We want to find the share of Se replaced by S at which Zn3Be2Te3Se2 (R3m) has a volume per atom of 24.201 Å³, within 0.070 Å³. To find it, we use calculations with PBE, carried out in the unnamed code. Calculations are available only at the following settings: 0, 25, 50, 75 and 100 %.

The first run, at 75 %, gives 23.444 Å³. This lies below the target. To learn which way the value moves, we add a run at 50 %, and it gives 23.791 Å³. If we draw a straight line through the last two results, it meets the target near 20 %. We run at 25 %, the closest setting available, and obtain 24.154 Å³. That is close enough to 24.201 Å³, and the search stops after three runs.

The following table gathers every run from this section, in the order in which it was performed.

| share replaced (%) | volume per atom (Å³) |
|---|---|
| 75 | 23.444 |
| 50 | 23.791 |
| 25 | 24.154 |